## Crystals of space group P6_3mc with a specified minimum direct gap

This section searches 11 crystals of space group P6_3mc for a minimum direct gap of 4.6 eV within 0.2 eV, calculating one candidate after another with PBEsol in Quantum ESPRESSO 7.5. For each candidate, the mean nearest-neighbour distance is available from earlier calculations. The values are these:

| candidate | mean nearest-neighbour distance (Å) |
|---|---|
| Ga2InN3 | 1.97 |
| HfGeO4 | 1.77 |
| MgZnCdTe3 | 2.71 |
| Al2BN3 | 1.72 |
| ZnCdSe2 | 2.49 |
| HfSi2C3 | 1.93 |
| SiSnC2 | 1.96 |
| Si2GeC3 | 1.90 |
| ZrSiO4 | 1.68 |
| MgS | 2.44 |
| MgHgTe2 | 2.80 |

In earlier results for crystals of space group P6_3mc, the minimum direct gap mostly falls as the mean nearest-neighbour distance rises: a larger mean nearest-neighbour distance goes with a smaller minimum direct gap. The candidates are chosen accordingly.

Starting with ZrSiO4, the calculated minimum direct gap is 5.0 eV.

Since the value lies above the target, HfGeO4 is chosen for its larger mean nearest-neighbour distance of 1.77 Å. It yields 4.6 eV.

The tolerance is met, and this crystal is the one looked for. The search took two runs.